Suppose we need TaNb3P4 (C2) with a strain normal to the plane of 2.95 %, within 0.30 %. Which biaxial strain in the (010) plane achieves this? Calculations with PBEsol in VASP will tell. Calculations are available only at the following settings: -3, -1.5, +1.5 and +3 %.

A first calculation at +3 % returns −2.49 %.
Recall that a crystal that is stretched in a plane usually gets thinner across it. The value so far being too low, the next run takes +1.5 %, and the result is −1.37 %.
From a linear estimate based on the last two results, the target lies near −4.3 %. At −3 %, the closest setting, the result is 3.05 %.
We have reached the target of 2.95 % within the tolerance, so we stop.